The task is to find which of 9 crystals of space group P6_3/mmc has a density of states near the Fermi level of 0.759 states/eV per atom, within 0.030 states/eV per atom. The density of states near the Fermi level is calculated for one candidate at a time with r2SCAN+rVV10 in VASP 6.6.1. Before these calculations, all structures were relaxed with r2SCAN+D3(BJ). For each candidate, the mean atomic mass is known in advance. The values are as follows.

```
candidate  mean atomic mass (u)
TaSe2                     113.0
VS2                        38.4
TiS2                       37.3
TiSe2                      68.6
TaS2                       81.7
W2N3                       81.9
NbS2                       52.3
NbSe2                      83.6
TiTe2                     101.0
```

The selection relies on a trend seen in earlier results for crystals of space group P6_3/mmc: a higher mean atomic mass mostly accompanies a higher density of states near the Fermi level.

1. The first candidate is TiSe2, with a calculated density of states near the Fermi level of 0.284 states/eV per atom.
2. The result is too low. The next candidate therefore has a higher mean atomic mass: TiTe2, at 101.0 u, which gives 0.356 states/eV per atom.
3. As the result lies below the target, TaSe2 is chosen next for its higher mean atomic mass of 113.0 u. It yields 0.764 states/eV per atom.

This meets the target within the tolerance, and the crystal sought is thus identified.